We have 9 crystals that contain nitrogen to choose from. We want one with a mean nearest-neighbour distance of 1.9913 Å, give or take 0.0080 Å. Each candidate is calculated in turn with r2SCAN in VASP 6.6.1.

The table below gives the known mean atomic mass of each candidate.

| candidate | structure | mean atomic mass (u) |
|---|---|---|
| In4As3N | P-43m | 87.3 |
| RbWN2F | P4/mmm | 63.3 |
| Ta2NbCN2 | Amm2 | 82.5 |
| Hf3Ti4N7 | Immm | 58.9 |
| HfW2N3 | I4/mmm | 98.0 |
| VRuCN | P6_3mc | 44.5 |
| Al2In5Sb2N5 | R3m | 67.3 |
| AlB2N3 | Cmc2_1 | 15.1 |
| Al2Ga2SbN3 | Pm | 44.6 |

Earlier results for crystals that contain nitrogen show that those with a higher mean atomic mass mostly have a larger mean nearest-neighbour distance. We use this to guide the choice.

Our first calculation is for Ta2NbCN2. It gives 2.0992 Å.

That is too high. So next we pick a crystal with a lower mean atomic mass: Al2In5Sb2N5, at 67.3 u. It gives 2.1382 Å.

The result for Al2In5Sb2N5 moved away from the target. That goes against the rule of thumb. So the mean atomic mass is not all that counts. The search goes on. We are above the target. So we look for a lower mean atomic mass. Al2Ga2SbN3, at 44.6 u, gives 2.0019 Å.

A linear estimate through the last two points gives a mean atomic mass of about 42.8 u. Among the remaining crystals, VRuCN is nearest (44.5 u). We get 1.9934 Å.

VRuCN gives 1.9934 Å. That meets the target of 1.9913 Å. It took four runs.